A series of PET-MAD-S 1.6 calculations in UPET was undertaken to establish the share of Ca replaced by Sr at which the formation energy of CaMg2 (P6_3/mmc) lies within 0.0008 eV/atom of -0.1302 eV/atom. The available settings are limited to 0, 25, 50, 75 and 100 %, and calculations at intermediate values are not possible.

The initial run was made at 25 % and produced -0.1356 eV/atom. As the value is too low and the direction of the dependence is not yet known, a second run followed at 0 %, with the result -0.1414 eV/atom. A linear estimate from the last two results places the target at about 48 %. The run was made at 50 %, the closest setting available, and yielded -0.1319 eV/atom. As the last step did not go far enough, though in the right direction, the next setting was 75 %. It produced -0.1278 eV/atom. The search ends without a setting that satisfies the tolerance. The target of -0.1302 eV/atom falls between the results for the adjacent settings 50 % and 75 %, and both remain outside the tolerance. Of these, 50 % comes closest, giving -0.1319 eV/atom. A straight line between the two results would reach the target at about 60 %.